At which biaxial strain in the (001) plane does the density of InI3 (P2_1/c) reach 4.842 g/cm³, within 0.010 g/cm³? Calculations with rev-vdW-DF2 in VASP answer this. Only the settings -3, -1.5, 0, +1.5 and +3 % are available for runs.

The first run, at 0 %, gives 4.800 g/cm³.

The value so far is too low. It is known that stretching a crystal usually lowers its density. The next run therefore used -1.5 % and gave 4.871 g/cm³.

The search ends without a match. The settings -1.5 % and 0 % are neighbours, and the target of 4.842 g/cm³ lies between their results. Neither result is within the tolerance. The closest is -1.5 %, with 4.871 g/cm³. A straight line between the two results reaches the target at about -0.9 %.